## Matching a target band gap across sheets that contain carbon

Among 15 sheets that contain carbon, we look for one with a band gap of 1.0 eV within 0.1 eV. LDA calculations in CP2K handle one candidate after the other. From earlier calculations, the mean nearest-neighbour distance of every candidate is known:

```
candidate          form  mean nearest-neighbour distance (Å)
ScBCO      single layer                                1.805
GePbTeC        3 layers                                2.244
Si2CO2         2 layers                                1.699
AlBCO      single layer                                1.689
GeC            2 layers                                1.830
GeSiC2     single layer                                1.779
GaBCO      single layer                                1.744
Si2SnC3    single layer                                1.806
YCI        single layer                                2.218
SiC        single layer                                1.765
B2CS       single layer                                1.687
B2TeC          2 layers                                1.783
B2SeC      single layer                                1.724
Si3C5          2 layers                                1.574
InBCO      single layer                                1.873
```

Earlier results for sheets that contain carbon show that those with a larger mean nearest-neighbour distance mostly have a smaller band gap. This guides the choice among the candidates.

For GePbTeC, the first candidate, the calculation yields 0.0 eV.

The result falls short of the target. We pick YCI, with a smaller mean nearest-neighbour distance of 2.218 Å, and obtain 0.0 eV.

Too low, so we choose GeC, whose mean nearest-neighbour distance is smaller at 1.830 Å. Its result is 1.0 eV.

After three runs, GeC reaches 1.0 eV, within the tolerance.